Tuning the volume per atom of Cu3Pt (C2/m) by biaxial strain in the (100) plane

The question considered here is the biaxial strain in the (100) plane at which Cu3Pt (C2/m) attains a volume per atom of 12.41 Å³, with a tolerance of 0.02 Å³. Calculations with PBEsol, carried out in CP2K, are used to answer it. Calculations are available only at -2.25, -1.5, -0.75 and 0 %.

The search begins at 0 %, where the result is 12.54 Å³. The value obtained so far is too high. Since stretching a crystal usually gives it more volume, the next setting is -0.75 %, which gives 12.42 Å³. With this result inside the tolerance, the search is complete after two runs.